We searched 10 sheets that contain gallium for an ionisation energy of 8.0 eV (tolerance 0.1 eV), calculating one candidate after another with LDA in GPAW 26.7.0. The geometries used here come from an earlier relaxation with PBE+D3(BJ).

The band gap of each candidate is already known from earlier calculations:

| candidate | form | band gap (eV) |
|---|---|---|
| Li3AlGa2S6 | 3 layers | 1.919 |
| GaTe | turned 180°, Te over Ga | 0.729 |
| GaSe | parallel, Se over Se | 1.487 |
| Ga5InTe6 | 2 layers | 1.145 |
| GaInSeS | turned 180°, Se over Ga | 0.959 |
| GaS | 4 layers | 1.585 |
| AlGaCl6 | 2 layers | 3.614 |
| GaAgBr4 | single layer | 1.280 |
| AlGaIn2Se6 | single layer | 1.043 |
| LiGaCl4 | single layer | 3.096 |

The choice is guided by earlier results for sheets that contain gallium: in these, a larger band gap usually comes with a higher ionisation energy.

For GaAgBr4, the first candidate, the ionisation energy is 6.3 eV.

Since the value falls short, we chose LiGaCl4, with a larger band gap of 3.096 eV, and obtained 8.0 eV.

That identifies the crystal sought, and no further candidates are needed.